This search finds the pressure for which TiO2 (I4_1/amd) reaches a mean nearest-neighbour distance of 1.929 Å, with a tolerance of 0.001 Å. Runs use PBEsol in Quantum ESPRESSO 7.5. Calculations can be set up at 0, 3, 6, 9 and 12 GPa and at no other settings.

The first run, at 9 GPa, gives 1.908 Å. Pressure usually brings the atoms closer together. As the value is too low, 6 GPa is the next setting to try. It gives 1.914 Å. A straight line through the last two runs reaches the target near −1.5 GPa. The nearest available setting, 0 GPa, gives 1.929 Å. The target is met within the tolerance, which ends the search.